**A screen of crystals of two elements for a chosen mean nearest-neighbour distance**

To find a crystal among 11 crystals of two elements with a mean nearest-neighbour distance of 2.61 Å to within 0.04 Å, sequential PET-MAD-S 1.6 calculations were carried out in UPET. The table below gives the known mean atomic mass of each candidate.

```
candidate	structure	mean atomic mass (u)
In3Bi	Fm-3m	138.36
PdF2	P4_2/mnm	48.14
Cu2Se	Pn-3m	68.69
AuSn2	I4/mmm	144.80
Si3Ge2	Cm	45.90
Ga3In5	Pmmm	97.91
TiRh	WC type	75.39
InCu7	Fm-3m	69.96
GaGe	NiAs type	71.18
Zn3Tl	Immm	100.13
LaZn2	Imma	89.89
```

Candidates were chosen according to earlier findings for crystals of two elements, in which a higher mean atomic mass mostly accompanied a larger mean nearest-neighbour distance.

The calculation for Zn3Tl, the first candidate, yielded 2.68 Å. Since the value exceeded the target, the next candidate was chosen with a lower mean atomic mass. The calculation for Ga3In5 (97.91 u) yielded 3.13 Å. Contrary to the guiding tendency, the result for Ga3In5 moved away from the target. Factors other than the mean atomic mass evidently played a role, and the search continued. Since the value exceeded the target, the next candidate was chosen with a lower mean atomic mass. The calculation for PdF2 (48.14 u) yielded 2.02 Å. A linear estimate from the last two results indicated a mean atomic mass of about 74.59 u. The nearest remaining candidate, TiRh (75.39 u), yielded 2.63 Å. The result met the target of 2.61 Å within the tolerance, and this crystal was taken as the one sought.